This section describes a search among 12 crystals that contain gallium for a formation energy of -0.28 eV/atom, allowing 0.02 eV/atom. Candidates are calculated one at a time with PET-OMat-S in UPET. Earlier calculations provide the mean nearest-neighbour distance of every candidate. These values are collected in the following table.

\begin{tabular}{lrr}
\hline
candidate & structure & mean nearest-neighbour distance (Å) \\
\hline
Ga3In2P5 & I-4m2 & 2.4478 \\
Y5GaN6 & P-6m2 & 2.2784 \\
AlGa4P4N & R3m & 2.2496 \\
Nb4Zn3Ga6Si3 & Pmm2 & 2.6413 \\
NbGaBi & Cc & 2.8271 \\
Ti3Ga2Pt3B & Amm2 & 2.4590 \\
CaGaGeH & P3m1 & 2.1054 \\
Al5Ga2InAs6P2 & Pm & 2.4491 \\
GaSb & wurtzite & 2.6893 \\
GaIn5As3P3 & P3m1 & 2.5780 \\
Ga2In3As2P3 & Imm2 & 2.5231 \\
GaInBiP & Pmm2 & 2.5788 \\
\hline
\end{tabular}

Earlier results for crystals that contain gallium show that those with a larger mean nearest-neighbour distance mostly have a higher formation energy. We use this to guide the choice among the candidates.

For Al5Ga2InAs6P2, the first candidate, the calculation yields -0.43 eV/atom. We are below the target, so a crystal with a larger mean nearest-neighbour distance comes next. For Ga2In3As2P3, with 2.5231 Å, the value is -0.27 eV/atom. This crystal therefore meets the target of -0.28 eV/atom within the tolerance, and the search ends after two runs.